Let me now determine at which strain along [001] under uniaxial stress the minimum optical phonon frequency of Bi2SeO2 (I4/mmm) equals 56.5 cm⁻¹ to within 0.5 cm⁻¹. I calculate it with PET-OMAD-S, running UPET. Runs are possible at -4.5, -3, -1.5 and 0 %, and at no other settings.

The first run, at -4.5 %, gives 58.7 cm⁻¹. My first run used a setting at one end of the range, and the value came out too high. That leaves settings on one side only, so I try -1.5 % next, which gives 56.6 cm⁻¹. The result lies within the tolerance of the target, so I am done after two runs.